The question is which of 11 films that contain aluminium has an electron affinity of 3.67 eV, within 0.03 eV. The electron affinity is calculated with r2SCAN+rVV10 in the unnamed code, one candidate at a time. Known values of the band gap from earlier calculations are listed for all candidates.

| candidate | crystal structure | film | band gap (eV) |
|---|---|---|---|
| SrAlGaSe4(101) | P4/nbm | 12.0 Å | 2.3 |
| AlInCu2O4(10-10) | P-3m1 | 5.4 Å | 0.9 |
| Al3GaP2N2(11-20) | P3m1 | 3.5 Å | 3.0 |
| Al4As3N(10-10) | – | 14 Å, N at the surface | 1.4 |
| Al2PN(11-20) | P3m1 | 8.7 Å | 1.5 |
| AlWO4(110) | C2/m | 4.8 Å | 1.3 |
| AlGaIn3P5(010) | Cm | 6.0 Å | 0.9 |
| AlGa3PN3(010) | Cm | 8.3 Å | 1.6 |
| Al4As3P(10-10) | – | 14 Å, P at the surface | 1.9 |
| Al5As3P2(11-20) | R3m | 8.0 Å | 1.6 |
| Al4SbAsP2(11-20) | R3m | 8.0 Å | 1.2 |

Earlier results for films that contain aluminium show a trend. Those with a larger band gap mostly have a smaller electron affinity. This guides the choice of candidates.

First, Al3GaP2N2(11-20) is tried. Its electron affinity is 3.02 eV. Since the value is too low, Al4As3P(10-10) follows. Its band gap of 1.9 eV is smaller. The calculation gives 3.80 eV. By a straight line through the last two points, the target needs a band gap of about 2.1 eV. Of the remaining crystals, SrAlGaSe4(101) is closest with 2.3 eV. It yields 3.70 eV. Its value meets the target of 3.67 eV within the tolerance. The search stops with this crystal.